Screening single layers that contain sulfur by band gap

Target: a band gap of 0.948 eV, give or take 0.070 eV. Candidates: 10 single layers that contain sulfur. Method: PBE+D3 in SIESTA, one crystal per run.

For every candidate, the mean nearest-neighbour distance is available from earlier calculations. They are listed below.

```
candidate   mean nearest-neighbour distance (Å)
ZnIn2S4                                   2.454
GaInS2                                    2.471
Ga2In2Se3S                                2.558
In2S3                                     2.609
GaS                                       2.368
Sn4Se3S5                                  2.654
Sb4SeS5                                   2.743
LaBiS2O                                   2.540
ZnGa2S4                                   2.306
SiS2                                      2.163
```

Earlier results on single layers that contain sulfur link the two properties. Where the mean nearest-neighbour distance is larger, the band gap is mostly smaller, and this guides which candidate to try.

The first run, for Ga2In2Se3S, gives 1.639 eV.

Above target. Next is Sn4Se3S5, with a larger mean nearest-neighbour distance of 2.654 Å. Result: 0.983 eV.

This crystal meets the condition, and the search ends here.